Using MACE-MPA-0 in MACE, we calculated the longitudinal speed of sound for one candidate at a time in order to find which of 11 crystals that contain magnesium reaches 4.64 km/s within 0.10 km/s.

Earlier calculations provide the volume per atom of each candidate. These are collected in the following table.

```
candidate,volume per atom (Å³)
MgTiPtO4 (Imma),12.123
MgZnCd2O4 (P1),14.454
MgCo6Sn6 (P6/mmm),16.243
Mg2ZnHgO4 (P4mm),11.830
Mg4Zn3O7 (R-3m),9.871
Mg2SiH2O5 (Imm2),12.040
Mg2ZnHgTe2S2 (Fmm2),28.632
Mg4ZnHg3Te6Se2 (Cm),33.172
MgSeO4 (Cmcm),12.819
MgSnSe2 (P4/mmm),24.696
Mg2HgTe2Se (I-4m2),32.918
```

For crystals that contain magnesium, previous calculations indicate that those with a larger volume per atom mostly have a lower longitudinal speed of sound, and the next candidate was chosen on this basis. The first candidate, Mg2ZnHgO4, gave a longitudinal speed of sound of 5.03 km/s. To lower the value, a candidate with a larger volume per atom was selected. MgZnCd2O4, with 14.454 Å³, gave 5.09 km/s. Against expectation, MgZnCd2O4 took the value further from the target. The volume per atom therefore does not determine the outcome on its own, and the search proceeded. Since the value was too high, MgSnSe2 was calculated next, its volume per atom of 24.696 Å³ being larger. The result was 3.98 km/s. A straight line through the last two results places the target at a volume per atom of about 18.606 Å³. Of the remaining candidates, MgCo6Sn6 (16.243 Å³) comes closest, and it gave 4.59 km/s. This crystal thus satisfies the target of 4.64 km/s and concludes the search.